Tuning the density of Ti3VC2N2 (R-3m) by share of Ti replaced by Zr

For Ti3VC2N2 (R-3m), the density should reach 6.0 g/cm³, give or take 0.1 g/cm³. The setting varied is the share of Ti replaced by Zr, and each run uses MACE-MPA-0 in MACE 0.3.16. Runs are available only at the following settings: 0, 33.3, 50, 83.3 and 100 %.

At 33.3 %, the starting point, the result is 5.8 g/cm³. Too low so far. To find out which way to move, a second run is done at 50 %, with a result of 6.0 g/cm³. This is close enough to 6.0 g/cm³, so no further runs are needed.